In this section I look among 15 crystals that contain niobium for one whose mean nearest-neighbour distance is 2.124 Å, to within 0.020 Å. Each candidate was calculated in turn with r2SCAN, using GPAW 26.7.0.

The following table shows the mean atomic mass for each candidate, known in advance.

| candidate | structure | mean atomic mass (u) |
|---|---|---|
| Nb3Sb | Pm-3n | 100.12 |
| Ti2NbN3 | Immm | 38.44 |
| NbWSi4 | Amm2 | 64.85 |
| NbW2CN2 | Amm2 | 83.44 |
| TaNbV2Ni12 | Fmm2 | 67.50 |
| RbNbN2 | R-3m | 51.60 |
| ScNbO4 | P2/c | 33.64 |
| Ti3Nb3Al2C4 | P3m1 | 43.69 |
| NbCoSi | half-Heusler | 59.97 |
| Ta2NbP3 | P3m1 | 91.29 |
| LaNbSe4 | C2/c | 91.28 |
| Nb2Mo2Se5S | Pm | 80.46 |
| NbC | Pm-3m | 52.46 |
| TiNb5N6 | R32 | 49.70 |
| Ta3Nb3As5P | Cm | 102.26 |

Among crystals that contain niobium, a higher mean atomic mass has mostly gone together with a larger mean nearest-neighbour distance in earlier results, and I let this guide my choice.

The search starts with LaNbSe4. Its mean nearest-neighbour distance is 2.595 Å.

This is too high, so I turned to a crystal with a lower mean atomic mass: Ti3Nb3Al2C4, whose mean atomic mass is 43.69 u. It gives 2.260 Å.

As the value is too high, I went on to ScNbO4, whose mean atomic mass of 33.64 u is lower. The calculation gives 1.932 Å.

From the last two results, a linear estimate gives a mean atomic mass of about 39.52 u for the target. The candidate left with the closest mean atomic mass is Ti2NbN3 (38.44 u), and it gives 2.123 Å.

That matches the target of 2.124 Å, and the search among the crystals is complete.